# Using pressure to adjust the maximum zone-centre phonon frequency without LO shift of AlNi (CsCl type)

The question is this. At which pressure does the maximum zone-centre phonon frequency without LO shift of AlNi (CsCl type) reach 318 cm⁻¹, within 1 cm⁻¹? We answer it with calculations using PBEsol in VASP 6.6.1. Runs can only be made at 0, 1.5, 3 and 4.5 GPa.

The search begins at 1.5 GPa, and this run gives 309 cm⁻¹.

Too low. Since one run gives no direction, the next run is at 4.5 GPa, and it yields 319 cm⁻¹.

That value is near enough to the target, so we stop after two runs.